Goal: find which of 10 crystals that contain nickel comes to a degree of spin polarisation near the Fermi level of 44.96 %, within 2.00 %. I ran RPBE in VASP, one candidate after another. Before these calculations, the structures had been relaxed with PBE.

The candidates, with their known mean atomic mass:

| candidate | structure | mean atomic mass (u) |
|---|---|---|
| Fe7Ni | Im-3m | 56.2 |
| MnFeNi4Pd2 | P-4m2 | 69.8 |
| HfCoNiSi2 | I-4m2 | 70.5 |
| Ni4PdPt | R-3m | 89.4 |
| FeNi4Pt2 | R-3m | 97.3 |
| MnNi | CsCl type | 56.8 |
| LaNiO3 | R-3c | 49.1 |
| MnFeNi4Pt2 | C2/m | 92.0 |
| Ni3Pt | C2/c | 92.8 |
| MnFeCo2Ni4 | P-4m2 | 57.9 |

Earlier results for crystals that contain nickel show that those with a higher mean atomic mass mostly have a higher degree of spin polarisation near the Fermi level. I used this to guide the choice. I began with FeNi4Pt2 and got 72.01 %. Too high. I moved to HfCoNiSi2, whose mean atomic mass is lower at 70.5 u, and got 2.66 %. The linear estimate from the last two points gives a mean atomic mass of about 86.8 u. Of the remaining crystals, Ni4PdPt comes closest at 89.4 u, with 37.55 %. Linear estimate: mean atomic mass of about 93.4 u. Nearest candidate left: Ni3Pt (92.8 u), result 74.17 %. From a linear estimate over the last two runs, the mean atomic mass should be about 90.1 u. The closest remaining candidate is MnFeNi4Pt2 at 92.0 u, which gives 43.68 %. This crystal is the match, and the search is finished after five runs.